# Tuning the mean nearest-neighbour distance of Al2GaAs3 (I-4m2) by biaxial strain in the (001) plane

To see at which biaxial strain in the (001) plane Al2GaAs3 (I-4m2) attains a mean nearest-neighbour distance of 2.4911 Å, within 0.0020 Å, we run a sequence of calculations with PBE in VASP. We should keep in mind that runs can only be made at the following settings: -2, -1, 0, +1 and +2 %.

The first calculation is done at -2 %. It gives 2.4648 Å. The value so far is too low. Since stretching a crystal usually moves its atoms apart, the next setting should lie on the side this indicates, and so we take -1 %, which gives 2.4735 Å. Treating the last two runs as lying on a straight line, the target falls at about +1.0 %. At +1 %, the nearest available setting, we find 2.4912 Å. With this the target of 2.4911 Å is reached within the tolerance, and the search ends after three runs.